# Si (diamond): uniaxial stress against strain along [111] under uniaxial stress

This search varies the strain along [111] under uniaxial stress for Si (diamond). The target is a uniaxial stress of −3.10 GPa, give or take 0.30 GPa. The calculations use PBE in CP2K 2026.2. The settings available for runs are -1.6, -0.8, +0.8 and +1.6 %, and no others.

The first run, at +0.8 %, gives 1.43 GPa. The value so far is too high. We know that more stretching needs more tensile stress. This points to −0.8 % as the next setting. It gives −1.45 GPa. Drawing a straight line through the last two results gives about −1.72 %. The nearest setting we can use is −1.6 %. There the value is −2.93 GPa. The tolerance is met, so the search ends. It took three runs in total.